Finding the strain along [001] under uniaxial stress that gives NiSi2 (fluorite) the wanted minimum optical phonon frequency

We look for the strain along [001] under uniaxial stress that gives NiSi2 (fluorite) a minimum optical phonon frequency of 294 cm⁻¹, within 1 cm⁻¹, using PBE calculations in CP2K 2026.2. Keep in mind that calculations are possible at 0, +1.2, +2.4 and +3.6 % only.

The first run, at 0 %, gives 301 cm⁻¹. Since the starting setting was an extreme one and its result came out too high, the search can only move in one direction. Trying +1.2 % gives 297 cm⁻¹. From a linear estimate based on the last two runs, the target lies near +2.1 %. The closest setting we can use is +2.4 %, giving 294 cm⁻¹. With this, the result is within the tolerance and we stop after three runs.